A crystal with an ionisation energy of 5.53 eV within 0.07 eV is sought among 11 films that contain zinc. The calculations, performed one candidate at a time, employ r2SCAN in VASP. The crystal structures entering these calculations had been optimized with PBEsol.

The following table gives the band gap of the candidates, taken from previous calculations.

```
candidate          crystal structure                     film  band gap (eV)
Zn6Te5Se(100)                     C2                   19.1 Å           2.00
ZnCdO2(11-20)                      –   8 Å, Cd at the surface           1.10
Mg2Zn3SnO6(10-10)                  –  10 Å, Sn at the surface           1.33
ZnHgSe2(100)                       –  11 Å, Se at the surface           1.22
KZnP(11-20)                        –    8 Å, K at the surface           1.82
ZnSiO3(100)                     C2/m                   11.8 Å           2.02
ZnGeN2(010)                   P2_1/c                    6.4 Å           1.80
ZnCd2Te2S(11-20)                P3m1                    8.6 Å           1.94
TiZnO3(0001)                     R-3                    9.2 Å           3.55
ZnCd4Se2S3(100)                 Imm2                    6.2 Å           2.19
ZnSnSbAs(110)                      –   9 Å, As at the surface           0.45
```

As earlier results for films that contain zinc show, candidates whose band gap is larger usually have an ionisation energy that is higher as well. The search is steered by this trend.

1. We begin with ZnGeN2(010), for which the ionisation energy comes out as 6.01 eV.
2. This result is too high, so a crystal with a smaller band gap is chosen next: Mg2Zn3SnO6(10-10), with a band gap of 1.33 eV. It gives 5.54 eV.

This crystal is therefore the one sought, and the search ends after two runs.